To find the pressure that brings the density of CO2 (P6_222) to 3.13 g/cm³ within 0.01 g/cm³, a series of PBEsol calculations was run in the unnamed plane-wave code. Calculations are, however, available only at 0, 3, 6, 9 and 12 GPa, so the answer must be drawn from these settings alone.

Starting at 0 GPa, one obtains 3.02 g/cm³.

6 GPa is the setting taken next. The reasoning is straightforward: the value is at present too low, and pressure raises the density. At 6 GPa the calculation gives 3.09 g/cm³.

Taking the last two results to lie on a straight line gives an estimate of about 9.4 GPa, and the run is made at the nearest available setting, 9 GPa. It gives 3.13 g/cm³.

This agrees with the target of 3.13 g/cm³ to within the tolerance, and the search ends after three runs.